Which thickness of a hydrogen-capped film with (111) faces gives Sn (diamond) an ionisation energy of 4.836 eV, within 0.020 eV? Runs with r2SCAN+rVV10 in VASP settle it. The structures used here are r2SCAN relaxations. Calculations can be done at 3.8, 7.6, 11.3 and 15.1 Å and at no other setting.

Starting at 15.1 Å gives 4.644 eV. Starting at the extreme setting left a value that is too low. Every remaining setting lies on one side. The next run uses 7.6 Å and gives 4.822 eV. The result lies within the tolerance, so no further run is needed.